The aim of this part of the work was to locate the pressure for which the entropy at 298 K of ZnCO3 (R-3c) equals 15.4 J/(K·mol of atoms) within a tolerance of 0.1 J/(K·mol of atoms). The calculations were carried out with PBEsol in Quantum ESPRESSO 7.5. Since runs are possible only at 0, 2.5, 5 and 10 GPa, the answer is restricted to these values.

The first calculation, at 0 GPa, gives 16.2 J/(K·mol of atoms). With the first run at the edge of the range giving too high a value, the search could continue in one direction only, and the run at 5 GPa then gave 15.4 J/(K·mol of atoms). This is close enough to the target of 15.4 J/(K·mol of atoms) to fall within the tolerance, which ended the search.